Step by step: reaching a chosen density in TaSiAs (P4/nmm) by changing the biaxial strain in the (001) plane

Here we search for the biaxial strain in the (001) plane that gives TaSiAs (P4/nmm) a density of 9.865 g/cm³, with a tolerance of 0.010 g/cm³, by running PBEsol calculations in GPAW 26.7.0. Runs are available at -0.5, 0, +0.5 and +1 % and at no other settings.

The first run, at -0.5 %, gives 9.974 g/cm³. The result is too high, and stretching a crystal usually lowers its density. Following that, we choose 0 % for the next run and obtain 9.901 g/cm³. That was a step the right way but too small. Going on to +0.5 % gives 9.828 g/cm³. None of the available settings gives a result within the tolerance. The target of 9.865 g/cm³ falls between the results for 0 % and +0.5 %, which are neighbours. The closest is 0 %, with 9.901 g/cm³. Linear interpolation between the two results suggests the target would be met at about +0.25 %.